In this section, 12 crystals that contain lanthanum were searched for one with a formation energy of -0.581 eV/atom to within 0.100 eV/atom. The runs were made one after another with r2SCAN in VASP. The values of the mean atomic mass, known in advance for each candidate, are collected below.

```
candidate     structure  mean atomic mass (u)
LaGa3Rh            I4mm                 90.20
LaIr3B2          P6/mmm                122.86
La2Mg3Cd5          Amm2                 91.28
LaLuCu2Te2O2       P4mm                 91.02
LaCuO3             R-3c                 50.09
LaYNb2O8             P2                 45.13
La3Ni2              R-3                106.82
La2Zn6Ge3         P-62m                 80.73
La2TiAlSe6        Fm-3m                 82.65
Ba2LaNbCu2O8     P4/mmm                 54.40
LaCdIr            P-62m                147.85
La2MgTiO6        P4/mmm                 44.60
```

Earlier results for crystals that contain lanthanum had shown that those with a higher mean atomic mass mostly had a higher formation energy, and this guided the choice.

1. The first crystal calculated was LaLuCu2Te2O2. Its formation energy came out at -2.023 eV/atom.
2. As the value was below the target, LaIr3B2 was calculated next, having a higher mean atomic mass, 122.86 u. It gave -0.719 eV/atom.
3. The result fell short of the target, and a candidate with a higher mean atomic mass was chosen, LaCdIr at 147.85 u. This gave -0.604 eV/atom.

This crystal was therefore the one sought, and the search ended after three runs.